## A crystal with a prescribed formation energy from among crystals of space group P-6m2

Which of 11 crystals of space group P-6m2 reaches a formation energy of -0.853 eV/atom, within 0.050 eV/atom? To answer this, I computed the formation energy of one candidate at a time with PET-OMAD-S in UPET 0.3.1. Table 1 lists the mean nearest-neighbour distance of each candidate, taken from earlier calculations.

| candidate | mean nearest-neighbour distance (Å) |
|---|---|
| Ti4ZnSnN2 | 2.27 |
| Al4PS3N | 2.31 |
| Nb4Se3S | 2.54 |
| Na8MgIn3Pb4 | 3.16 |
| K10N3Cl | 2.86 |
| La2CdPtGe2 | 2.77 |
| V6GePb | 2.59 |
| Zr2HfN3 | 2.26 |
| K2Be2AsP | 2.57 |
| TaNb4N5 | 2.21 |
| Zn2AsI | 2.69 |

Earlier results for crystals of space group P-6m2 show that those with a larger mean nearest-neighbour distance mostly have a higher formation energy. I used this trend to guide the choice of candidates.

My first calculation was for Zr2HfN3, giving -1.930 eV/atom.

With the result too low, I selected La2CdPtGe2, which has a larger mean nearest-neighbour distance of 2.77 Å. It yielded -0.883 eV/atom.

This crystal is therefore the one I was looking for.